## Finding the biaxial strain in the (0001) plane at which CuScO2 (P6_3/mmc) reaches a given in-plane stress

We want to find the biaxial strain in the (0001) plane that brings the in-plane stress of CuScO2 (P6_3/mmc) to 2.02 GPa, with a tolerance of 0.40 GPa, using PET-OMat-S calculations in UPET 0.3.1. Runs are available only at -1.6, -0.8, +0.8 and +1.6 %, and no intermediate settings may be used.

A first calculation at −1.6 % yields −3.68 GPa. At this stage the value is too low. It is known that more stretching needs more tensile stress, and so the setting +0.8 % should bring the value closer to the target. The run gives 1.77 GPa. The result lies within the tolerance, and the search for 2.02 GPa is complete after two runs.